The aim is to find, among 9 crystals that contain sulfur, one with an isotopically pure lattice thermal conductivity at 300 K of 5.6 W/(m K), within 0.2 W/(m K). Candidates are calculated one by one with PET-MAD-S 1.6 in UPET.

The table lists the transverse speed of sound for each candidate, taken from earlier calculations.

| candidate | structure | transverse speed of sound (km/s) |
|---|---|---|
| PtSnS4 | Imma | 2.32 |
| CdHgS2 | P3m1 | 1.50 |
| ScBS3 | R-3c | 3.73 |
| Cd2HgSeS2 | I-4m2 | 1.53 |
| CdHgSeS | Pmm2 | 1.47 |
| ZnHgS2 | P3m1 | 1.83 |
| Zn3Cd2SeS4 | I-4m2 | 2.22 |
| Al2HgS4 | I-4 | 2.44 |
| Ba3SeS2 | P-3m1 | 2.43 |

Among crystals that contain sulfur, earlier results link a higher transverse speed of sound to a higher isotopically pure lattice thermal conductivity at 300 K in most cases. The search uses this.

1. Candidate one is ZnHgS2, at 1.6 W/(m K).
2. The value falls short of the target, which points to a higher transverse speed of sound. Al2HgS4, with 2.44 km/s, gives 2.7 W/(m K).
3. Since the result lies below the target, ScBS3 comes next, with a higher transverse speed of sound of 3.73 km/s. Its value is 5.5 W/(m K).

This crystal is the one sought, and the search ends.